Among 12 crystals of space group I-42d, the one with a minimum direct gap of 2.304 eV, within 0.070 eV, was sought by calculating one candidate after another with HSEsol in VASP. Each structure entered these calculations after a prior relaxation with PBE. The candidates are listed below together with their mean atomic mass, known in advance.

| candidate | mean atomic mass (u) |
|---|---|
| ZnSnP2 | 61.51 |
| GaCuS2 | 49.35 |
| GeSe2 | 76.86 |
| GaCuSe2 | 72.80 |
| AgInTe2 | 119.47 |
| AlCuS2 | 38.66 |
| ZnGeP2 | 49.99 |
| ZnSiP2 | 38.85 |
| LiInTe2 | 94.24 |
| AlCuTe2 | 86.43 |
| InCuTe2 | 108.39 |
| InCuSe2 | 84.08 |

For crystals of space group I-42d, previous results indicate that the minimum direct gap is mostly smaller when the mean atomic mass is higher, and the search made use of this.

For GaCuS2, the first candidate, the calculated minimum direct gap is 1.888 eV. As the result falls short of the target, AlCuS2, with a lower mean atomic mass of 38.66 u, is calculated next and gives 2.919 eV. Since the result lies above the target, the next candidate has a higher mean atomic mass. It is ZnSiP2, at 38.85 u, and it gives 1.965 eV. Taken together, the results so far and the rule guiding the search place the sought crystal at a mean atomic mass between 38.66 u and 38.85 u. None of the untried candidates falls in that interval, so the search ends here without a match. The nearest result was that of ZnSiP2, at 1.965 eV.